Goal: an in-plane stress of -1.177 GPa for La5YO9 (P3m1), within 0.200 GPa, set by biaxial strain in the (11-20) plane. All runs are PBE calculations in Quantum ESPRESSO. The answer must come from runs at -1.5, -0.75, +0.75 and +1.5 %, since these are the only settings that can be computed.

Run 1 is at +0.75 %: 1.039 GPa. More stretching needs more tensile stress. As the value is too high, -0.75 % is the next setting to try. It gives -1.057 GPa. This is close enough to -1.177 GPa. The search is complete.